**Search over pressure for a chosen lattice parameter c in Cd3Ge3B2C2 (P-6m2)**

Aim: find the pressure at which Cd3Ge3B2C2 (P-6m2) has a lattice parameter c of 13.53 Å, within 0.01 Å. Calculations with SevenNet-l3i5 in SevenNet. Available settings for the runs: 0, 1.5, 3, 4.5 and 6 GPa. No other values can be run.

The first calculation, at 4.5 GPa, yields 13.46 Å. Current value: too low. Since pressure usually shortens the lattice parameters, the next setting is 1.5 GPa. Result: 13.59 Å.

The last two runs, joined by a straight line, put the target near 2.9 GPa. At 3 GPa, the nearest setting, the result is 13.53 Å. That meets the target 13.53 Å within tolerance. Search stopped after three runs.